At which strain along [001] under uniaxial stress does the density of In2Te3 (Imm2) reach 5.26 g/cm³, within 0.01 g/cm³? PBE calculations in the unnamed code are used to find out. Only 0, +1, +2 and +3 % can be used as settings for the runs.

At 0 %, the first calculation yields 5.32 g/cm³. The search moves to +1 %, because the value is too high and stretching a crystal usually lowers its density. The result there is 5.29 g/cm³. A straight line through the last two results puts the target near +2.0 %. We run the nearest available setting, +2 %, and get 5.26 g/cm³. With the result this close to 5.26 g/cm³, within the tolerance, no further runs are needed. The search took three runs.

Below is a list of all runs, from first to last.

| strain (%) | density (g/cm³) |
|---|---|
| 0 | 5.32 |
| 1 | 5.29 |
| 2 | 5.26 |